Adjustment of biaxial strain in the (10-10) plane to set the band gap of Zn5TeSe2S2 (R3m)

The band gap of Zn5TeSe2S2 (R3m) was to be brought to 0.199 eV, within 0.020 eV, by choice of the biaxial strain in the (10-10) plane. The runs used revPBE in SIESTA 5.4.2. The crystal structures had been relaxed with PBE beforehand. Runs were possible only at the following settings: 0, +0.8, +1.6 and +2.4 %.

At 0 %, the first run gave 0.529 eV.

With the first run already at the end of the available settings and its result too high, only one side was left to search. The run at +0.8 % followed and gave 0.418 eV.

A straight line through the last two runs reached the target at about +2.38 %. The nearest setting available, +2.4 %, gave 0.185 eV.

That met the target of 0.199 eV within the tolerance, so the search stopped.

The table below records every run in the order in which it was carried out.

| strain (%) | band gap (eV) |
|---|---|
| 0 | 0.529 |
| 0.8 | 0.418 |
| 2.4 | 0.185 |